There are 12 crystals of space group P-3m1. We need one with a bulk modulus of 157.45 GPa within 10.00 GPa. Each candidate is run separately with MACE-MPA-0 in MACE.

Earlier calculations give the mean nearest-neighbour distance of each candidate:

| candidate | mean nearest-neighbour distance (Å) |
|---|---|
| In2Au2Sn | 2.86 |
| MnFe3Co2 | 2.46 |
| ZrNb2CN2 | 2.25 |
| HfNb2CN2 | 2.21 |
| YScIn2O6 | 2.15 |
| HfTaMoC3 | 2.23 |
| Sr3TaNb2O9 | 2.19 |
| SrCd2P2 | 2.76 |
| Cr2Mo2CN3 | 2.09 |
| W2TeO9 | 1.92 |
| Y2SeO2 | 2.43 |
| ReW2O9 | 1.91 |

For crystals of space group P-3m1, earlier results show a trend: those with a larger mean nearest-neighbour distance mostly have a lower bulk modulus. The search uses this.

Run 1 is HfNb2CN2. The bulk modulus comes out at 267.72 GPa. Too high. Next is a crystal with a larger mean nearest-neighbour distance: MnFe3Co2, at 2.46 Å. It gives 167.14 GPa. This crystal fits the target 157.45 GPa. The search ends here, after two runs.